Which of the 12 crystals with the zinc-blende structure reaches a formation energy of -0.18 eV/atom, within 0.03 eV/atom? To answer this, RPA@r2SCAN calculations in VASP 6.6.1 are run for one candidate at a time. Before these calculations, all structures were relaxed with r2SCAN. The table below lists the mean atomic mass, already known, for each candidate.

\begin{tabular}{lr}
\hline
candidate & mean atomic mass (u) \\
\hline
HgSe & 139.78 \\
InP & 72.90 \\
InAs & 94.87 \\
SiGe & 50.36 \\
GaN & 41.87 \\
ZnTe & 96.49 \\
PdTe & 117.01 \\
InBi & 161.90 \\
GaP & 50.35 \\
GaSb & 95.74 \\
MgSe & 51.64 \\
InSb & 118.29 \\
\hline
\end{tabular}

Earlier results for crystals with the zinc-blende structure show that those with a higher mean atomic mass mostly have a higher formation energy, and this guides the choice. For ZnTe, the first candidate, the formation energy comes out as -0.62 eV/atom. The value lies below the target, so the search turns to a higher mean atomic mass and takes HgSe, at 139.78 u. This gives -0.20 eV/atom. With -0.20 eV/atom, HgSe meets the target of -0.18 eV/atom, after two runs.